For Se (P3_121) I wanted the biaxial strain in the (0001) plane at which the strain normal to the plane reaches -0.66 %, within 0.10 %. I searched for it with PBE+D3(BJ) calculations in VASP 6.6.1. The settings are limited to -2.4, -1.2, +1.2 and +2.4 %, so any run has to use one of them.

The search began at -2.4 %, with a result of 1.39 %.

The current value is too high. A crystal that is stretched in a plane usually gets thinner across it, so I chose +1.2 % as the next setting. It gave -0.64 %.

Since this lies within the tolerance, no further runs were needed. The search took two runs in total.